To find the strain along [100] under uniaxial stress that gives Si3SnO8 (Immm) a mean nearest-neighbour distance of 1.8006 Å (within 0.0009 Å), I ran a series of MACE-MPA-0 calculations in MACE 0.3.16. Only the following settings can be run: -2.25, -1.5, -0.75 and 0 %.

The first calculation is at -0.75 % and yields 1.8064 Å.

So far the result is too high, and because stretching a crystal usually moves its atoms apart, the search moves to -1.5 %. That run gives 1.8007 Å. This result is close enough to 1.8006 Å, and the search ends after two runs.